Our question is this: which strain along [1-100] under uniaxial stress brings the band gap of AlBAs2 (R3m) to 0.253 eV, to within 0.020 eV? To find out, we run calculations with PBEsol in SIESTA. The crystal structures themselves come from an earlier relaxation with PBE, a separate method. The available settings are 0, +1.2, +2.4 and +3.6 %, and runs can only be done at these values.

The calculation at 0 % comes first and gives 0.574 eV. Here is what we know so far: the first run used the end of the range, and its value is too high. The remaining settings all lie on one side of it. Trying +2.4 % next, we get 0.359 eV. A linear estimate based on the last two runs points to about +3.6 %. At +3.6 %, the nearest available setting, the result is 0.248 eV. This result is within the tolerance, and we are done after three runs.